Which of 13 crystals of space group R3m has a minimum direct gap of 3.05 eV, within 0.03 eV? Candidates were calculated one at a time with LDA in FLEUR. The crystal structures had been relaxed with r2SCAN beforehand. The mean atomic mass of each candidate was already known and is listed below.

| candidate | mean atomic mass (u) |
|---|---|
| GaBAs2 | 57.6 |
| InAlSb2 | 96.3 |
| ScAlN2 | 25.0 |
| Al7Sb2As2P3 | 48.2 |
| BaPH | 56.4 |
| AlInAsP | 61.9 |
| Al3Ga2As3P2 | 50.7 |
| AlCdAsSe | 73.3 |
| BaSbH | 86.7 |
| Al3In2As3P2 | 59.7 |
| Zn2TeSe | 84.3 |
| HfSiC2 | 57.6 |
| GaAlAs2 | 61.6 |

Earlier results for crystals of space group R3m showed that those with a higher mean atomic mass mostly had a smaller minimum direct gap. This guided the choice of candidates.

First, GaBAs2 was calculated: 0.35 eV.

The result was too low. Next came ScAlN2, with a lower mean atomic mass of 25.0 u, which gave 3.04 eV.

This one fell within the tolerance and was taken as the result of the search for 3.05 eV.